Goal: an electron affinity of 2.010 eV for AlCl3 (C2/m), within 0.010 eV, by tuning the number of layers. Calculations: HSE06@PBE in GPAW 26.7.0. The structures are not relaxed at this level. I took them from an r2SCAN+D3(BJ) relaxation done beforehand. My runs have to be done at one of 1, 2, 3 and 4 layers.

The first run, at 3 layers, gives 1.989 eV. That falls short of the target. I needed a second point to see the direction and took 4 layers: 2.016 eV. This is within tolerance, so the search ends after two runs.